Here 12 crystals of space group I-4m2 are screened for a transverse speed of sound of 2.73 km/s, within 0.08 km/s. The transverse speed of sound of each candidate is computed separately with MACE-MPA-0 in MACE.

The mean atomic mass of each candidate is already known and listed below.

```json
[
  {"candidate": "ZrHfSiSnO8", "mean atomic mass (u)": 45},
  {"candidate": "Al4GaSb2As3", "mean atomic mass (u)": 65},
  {"candidate": "AlIn2P3", "mean atomic mass (u)": 58},
  {"candidate": "TaNbAl2O8", "mean atomic mass (u)": 38},
  {"candidate": "TiMnN", "mean atomic mass (u)": 39},
  {"candidate": "LaGdSi4", "mean atomic mass (u)": 68},
  {"candidate": "In5AsP4", "mean atomic mass (u)": 77},
  {"candidate": "Ge5Sn2Pb3", "mean atomic mass (u)": 122},
  {"candidate": "Si2Sn", "mean atomic mass (u)": 58},
  {"candidate": "Cd5TeSe2S2", "mean atomic mass (u)": 91},
  {"candidate": "HfNbO4", "mean atomic mass (u)": 56},
  {"candidate": "Cd5Te4Se", "mean atomic mass (u)": 115}
]
```

Earlier results for crystals of space group I-4m2 show that those with a higher mean atomic mass mostly have a lower transverse speed of sound. This guides the choice of candidates. TiMnN is calculated first. The result is 3.78 km/s. The result is above the target. The next candidate, In5AsP4, has a higher mean atomic mass of 77 u and gives 2.39 km/s. A straight line through the last two points indicates a mean atomic mass of about 68 u, and LaGdSi4, whose mean atomic mass of 68 u is the nearest among the rest, returns 2.75 km/s. This crystal is therefore the one that was sought.